**Tuning the minimum direct gap of BN (P6_3/mmc) by adjusting the biaxial strain in the (0001) plane**

The question here is at which biaxial strain in the (0001) plane the minimum direct gap of BN (P6_3/mmc) reaches 5.450 eV, within 0.030 eV. We answer it with G0W0@PBEsol calculations in VASP 6.6.1. These calculations start from structures that had previously been relaxed with rev-vdW-DF2. We were able to run the calculations at -3, -1.5, 0, +1.5 and +3 %, and at no other settings.

We begin at 0 %, which yields 5.121 eV.

The first value is too low. A run at -1.5 % is needed to establish the direction, and it gives 5.279 eV.

Based on a linear estimate through the last two runs, the target should lie at about -3.1 %. At -3 %, the nearest available setting, the result is 5.432 eV.

This is within the tolerance, and the search ends with three runs in total.